At which pressure does the Fermi velocity of ScS (rock salt) reach 7.758 ×10⁵ m/s, within 0.030 ×10⁵ m/s? We answer this with calculations using PBEsol in Quantum ESPRESSO. Only the following settings can be used in a run: 0, 2.5, 5 and 7.5 GPa.

Starting at 0 GPa, the calculation gives 7.514 ×10⁵ m/s. The result of the first run, made at the edge of the range of settings, was below the target. This leaves settings on one side only. Of these, 2.5 GPa is run next, with the result 7.694 ×10⁵ m/s. Continuing in the same direction, we run at 5 GPa. The result is 7.859 ×10⁵ m/s. Here the search stops without success. The closest result is 7.694 ×10⁵ m/s, from 2.5 GPa. It is one of two neighbouring settings, 2.5 GPa and 5 GPa, whose results lie on either side of the target of 7.758 ×10⁵ m/s. Neither is within the tolerance. A straight line between these two results meets the target at about 3.5 GPa.